We looked for the biaxial strain in the (100) plane that brings the in-plane stress of K2Hg3Ge2S8 (C2) to 0.19 GPa, with a tolerance of 0.02 GPa, using PET-OMat-S in UPET. Our choice was restricted to the settings we could actually run, which were -1, -0.5, +0.5 and +1 %.

The first run, at -1 %, gives -0.20 GPa. So far the value is too low. We know that more stretching needs more tensile stress, so the next step was -0.5 %, which gave -0.09 GPa. A linear estimate based on the last two runs gives about +0.77 %. We ran +1 %, as close to that as possible, and obtained 0.20 GPa. That lies within the tolerance of the target, so no more runs are needed.